We search 9 crystals of space group Pmm2 for a volume per atom of 24.16 Å³, within 0.50 Å³, and calculate the volume per atom for one candidate at a time with PBE+D4 in CP2K. The table below lists the known mean atomic mass of each candidate.

\begin{tabular}{lr}
\hline
candidate & mean atomic mass (u) \\
\hline
CdHgTeS & 118 \\
AlB3P4 & 23 \\
CaCdAsI & 89 \\
Al2In2BiSbAs2 & 96 \\
Ga3InAs4 & 78 \\
Al4SbAs2P & 51 \\
AlB3N4 & 14 \\
ZnCdTeSe & 96 \\
AlB3As4 & 45 \\
\hline
\end{tabular}

Earlier results for crystals of space group Pmm2 show that those with a higher mean atomic mass mostly have a larger volume per atom. I use this to guide the choice. We start with AlB3P4, whose volume per atom comes out at 16.94 Å³. To raise the result, we look for a crystal with a higher mean atomic mass. Al4SbAs2P, at 51 u, gives 23.56 Å³. The value falls short of the target. We therefore try Ga3InAs4, which has a higher mean atomic mass of 78 u, and obtain 24.31 Å³. The search stops here, after three runs, because this crystal meets the target closely enough.